**Finding the pressure that gives GeO2 (rutile) a chosen density**

At what pressure does the density of GeO2 (rutile) reach 6.334 g/cm³, to within 0.010 g/cm³? We answer this with PBEsol calculations in VASP. Since calculations could be done at 0, 2.5, 5, 7.5 and 10 GPa only, the question must be answered among these values.

We begin at 2.5 GPa and obtain 6.211 g/cm³. At present the result is too low. We know that pressure raises the density, and this points towards 5 GPa. That setting gives 6.274 g/cm³.

Drawing a straight line through the last two results, we expect the target near 7.4 GPa. We therefore run at 7.5 GPa, the closest available setting, and obtain 6.335 g/cm³. The result is therefore acceptable and no further runs are needed.